**Finding the thickness of a film with (100) faces that gives Sc2AlIn2N5 (C2/m) the wanted mean nearest-neighbour distance**

I want to know at what thickness of a film with (100) faces the mean nearest-neighbour distance of Sc2AlIn2N5 (C2/m) comes to 2.0816 Å, within 0.0030 Å, and I determine this from r2SCAN calculations run in VASP. Runs are available only at 4.6, 9.1, 13.7 and 18.3 Å.

The first run, at 13.7 Å, gives 2.1395 Å. This is above the target, but one run alone does not show the trend. The second run, at 4.6 Å, gives 2.0813 Å. This is close enough to the target of 2.0816 Å, and the search ends after two runs.